# Finding the biaxial strain in the (0001) plane that gives NiO2 (P-3m1) a chosen maximum zone-centre phonon frequency without LO shift

Calculations with PBE+D3(BJ) in VASP are used to answer one question: at which biaxial strain in the (0001) plane does NiO2 (P-3m1) reach a maximum zone-centre phonon frequency without LO shift of 635.5 cm⁻¹, within 1.0 cm⁻¹? Only a fixed set of settings can be run: -1, -0.5, 0, +0.5 and +1 %.

A first calculation at 0 % gives 629.4 cm⁻¹. Too low. Since one run gives no direction, the next run is at −0.5 %, and it yields 636.1 cm⁻¹. That value is near enough to the target, so we stop after two runs. The runs can also be interpolated. This gives about −0.455 % as the setting for exactly 635.5 cm⁻¹.